This search finds the isotropic strain for which the band gap of SiO2 (rutile) equals 5.59 eV within 0.07 eV. Calculations: r2SCAN, the unnamed code. The search is limited to -0.91, -0.62, 0, +0.92 and +1.9 %. Runs at other settings are not possible.

First run: 0 %, giving 6.53 eV. The result is above the target. A single run cannot tell the direction, so the next one is at +0.92 %. It gives 6.06 eV. A straight line through the last two runs reaches the target near +1.84 %. The closest available setting is +1.9 %, which gives 5.59 eV. That matches 5.59 eV within the tolerance, and the search is done.